At which thickness of a hydrogen-capped film with (001) faces does the ionisation energy of Si (diamond) come to 5.813 eV within 0.030 eV? This was determined from a series of HSE06@PBE calculations performed with GPAW 26.7.0. All calculations used structures that had been relaxed beforehand with PBE. Runs are available at 5.5, 8.2, 10.9 and 13.7 Å and at no other settings.

Starting at 8.2 Å, we obtain 5.524 eV. This is too low, and since a single run does not indicate which direction to take, a second run was performed at 5.5 Å. It gives 5.802 eV. With the target of 5.813 eV now matched within the tolerance, the search ends after two runs.